A crystal is sought among 14 crystals of space group Pmn2_1 whose minimum direct gap lies within 0.080 eV of 0.942 eV. The candidates are calculated in turn with PBE+D3(BJ), run in VASP 6.6.1. The table below gives the mean nearest-neighbour distance of every candidate, taken from earlier calculations.

<table>
<tr><th>candidate</th><th>mean nearest-neighbour distance (Å)</th></tr>
<tr><td>W2TeS3</td><td>2.4580</td></tr>
<tr><td>LiSbBr2F2</td><td>2.2395</td></tr>
<tr><td>W2Se3S</td><td>2.4712</td></tr>
<tr><td>WMoTeSe3</td><td>2.5628</td></tr>
<tr><td>AgSbBr2F2</td><td>2.3678</td></tr>
<tr><td>TaIrS4</td><td>2.3905</td></tr>
<tr><td>CuSbBr2F2</td><td>2.2266</td></tr>
<tr><td>NbAsO4</td><td>1.8529</td></tr>
<tr><td>SnO</td><td>2.1534</td></tr>
<tr><td>AlHO2</td><td>1.3605</td></tr>
<tr><td>Al2PCl</td><td>2.2508</td></tr>
<tr><td>GaAlN2</td><td>1.9022</td></tr>
<tr><td>Mo2TeS3</td><td>2.4501</td></tr>
<tr><td>Mo2TeSe3</td><td>2.5602</td></tr>
</table>

For crystals of space group Pmn2_1, earlier results suggest that a larger mean nearest-neighbour distance usually comes with a smaller minimum direct gap, so the choice follows that trend.

We start with GaAlN2, which gives 2.896 eV.

This is too high, so a crystal with a larger mean nearest-neighbour distance is taken next: AgSbBr2F2, with 2.3678 Å. It gives 1.947 eV.

The value is too high. Moving to a larger mean nearest-neighbour distance, we calculate WMoTeSe3, whose mean nearest-neighbour distance is 2.5628 Å, and obtain 0.901 eV.

Since this value is within the tolerance of the target, the crystal is the one sought, found after three runs.